Which of 14 crystals that contain aluminium has a band gap of 0.9 eV (tolerance 0.1 eV)? Candidates are evaluated sequentially with MS2 in VASP 6.6.1. Geometries were taken from a preceding PBE relaxation. Known values of mean atomic mass for all candidates are as follows.

```
candidate       structure  mean atomic mass (u)
Lu2ScAlO6          P4/mmm                  51.8
ScAlGaInS6             R3                  44.9
LiAlW2O8               P2                  44.1
LuAl2         cubic Laves                  76.3
Al2In2Sb3N           Cmm2                  82.9
Al2In3Sb3As2          R3m                  91.4
Al7InN8              P3m1                  26.0
AlBiO3                R3c                  56.8
ScAlIn2N4            P4mm                  44.7
Ba2TaAlSe6         P4/mmm                  95.6
MnAlNiSn            F-43m                  64.8
LaAl2BiO6           I-42m                  49.8
Al12Sb2As9P            Pm                  53.0
AlSb          zinc blende                  74.4
```

Candidates are ordered using a trend found earlier for crystals that contain aluminium, in which a higher mean atomic mass mostly goes with a smaller band gap.

The first calculation, for LaAl2BiO6, yields 2.6 eV. This is above the target, so the next candidate has a higher mean atomic mass: AlSb, with a mean atomic mass of 74.4 u. It gives 1.5 eV. From a linear fit to the last two results, the target corresponds to a mean atomic mass near 87.8 u. Al2In3Sb3As2, at 91.4 u, is calculated next: 0.0 eV. A linear estimate in mean atomic mass gives about 81.2 u. The best match left is Al2In2Sb3N (82.9 u), with 0.0 eV. The last value lies below the target. Moving to a lower mean atomic mass, LuAl2 (76.3 u) is calculated, and 0.0 eV is obtained. Over five runs, the search yields no match. A mean atomic mass between 74.4 u and 76.3 u is indicated for the sought crystal by the data obtained and by the search rule. Among the untried candidates, none lies within these bounds. AlSb gives the closest result, 1.5 eV.